### The strain along [0001] under uniaxial stress at which K4CdP2 (R-3m) reaches a target maximum zone-centre phonon frequency without LO shift

At which strain along [0001] under uniaxial stress does the maximum zone-centre phonon frequency without LO shift of K4CdP2 (R-3m) come to 345.05 cm⁻¹, within 0.90 cm⁻¹? We determine this with LDA in VASP 6.6.1. The available settings are 0, +1, +2 and +3 %, and no others.

The search begins at 0 %, where the result is 356.27 cm⁻¹. A first result above the target at the outermost setting leaves only one direction open. The search therefore turns to +1 % and finds 350.48 cm⁻¹. A straight line through the last two runs reaches the target at about +1.9 %. The nearest available setting is +2 %, and it gives 344.62 cm⁻¹. The result meets the target within the tolerance, and the search stops after three runs.